What strain along [111] under uniaxial stress brings the uniaxial stress of ZnO (zinc blende) to 2.231 GPa, within 0.500 GPa? This was settled by calculations with PBEsol, using GPAW 26.7.0. Calculations are restricted to the settings -3, -1.5, +1.5 and +3 %, and no others can be run.

First, a run at +3 % was made, giving 5.260 GPa.

So far the value is too high. The next setting, +1.5 %, was picked on the side indicated by the fact that more stretching needs more tensile stress, and it gave 2.572 GPa. The target of 2.231 GPa is met within the tolerance, so no further runs were needed.